Target: a mean nearest-neighbour distance of 2.099 Å for LiCoSeO (R3m), within 0.001 Å. Setting varied: pressure. Method: PET-OMat-S in UPET 0.3.1. The data set covers 0, 1.5, 3, 4.5 and 6 GPa and no other settings.

The first run, at 0 GPa, gives 2.127 Å. Because pressure usually brings the atoms closer together, a value that is too high calls for a move to 3 GPa. The run with 3 GPa gives 2.112 Å. Drawing a straight line through the last two results puts the target near 5.6 GPa. The closest setting we can use is 6 GPa. The result is 2.099 Å. This is close enough to 2.099 Å. The search is complete.